The task is to find the share of S replaced by Se that brings the volume per atom of SnS2 (R-3m) to 26.204 Å³, within 0.100 Å³, with r2SCAN+D3(BJ) calculations in VASP. No settings other than 0, 33.3, 66.7, 91.7 and 100 % were accessible to the calculations.

Starting at 0 %, the result is 22.976 Å³. The value from the first run, made at an extreme setting, lies below the target. With the search thus confined to one side, 33.3 % follows and gives 24.098 Å³. The target lies further on, and the run at 91.7 % yields 25.984 Å³. Drawn through the last two runs, a straight line meets the target at about 98.5 %. The next run is at 100 %, the nearest setting, and gives 26.272 Å³. The search ends at 100 %, whose value of 26.272 Å³ meets the target, after four runs.

The following table gives all runs in the order of their execution.

```json
[
  {"share replaced (%)": 0, "volume per atom (Å³)": 22.976},
  {"share replaced (%)": 33.3, "volume per atom (Å³)": 24.098},
  {"share replaced (%)": 91.7, "volume per atom (Å³)": 25.984},
  {"share replaced (%)": 100, "volume per atom (Å³)": 26.272}
]
```